The question is which thickness of a film with (100) faces brings the electron affinity of NaGeNO (Pca2_1) to 3.28 eV, within 0.01 eV. Calculations with PBEsol in GPAW 26.7.0 answer it. The set of possible settings is limited to 5.6, 8.4, 11.2 and 14 Å.

First setting: 11.2 Å. Result: 3.26 eV. That is too low. The direction is not yet clear, so a second run follows at 8.4 Å. It gives 3.28 eV. This is close enough to 3.28 eV. The search is complete.